The aim is to find the pressure for which Ba2HfTiO6 (P4/mmm) has a lattice parameter c of 8.1136 Å, to within 0.0070 Å. Calculations with CHGNet 0.3.0, carried out in the chgnet package, serve this purpose. Results can be obtained at 0, 2.5, 5 and 10 GPa, and at no other settings.

The starting point is 0 GPa, which gives 8.1904 Å. The result so far is too high. The relation that pressure usually shortens the lattice parameters determines the side on which the search continues, and the calculation at 5 GPa yields 8.1175 Å. The target is thereby reached within the tolerance, and the search closes after two runs.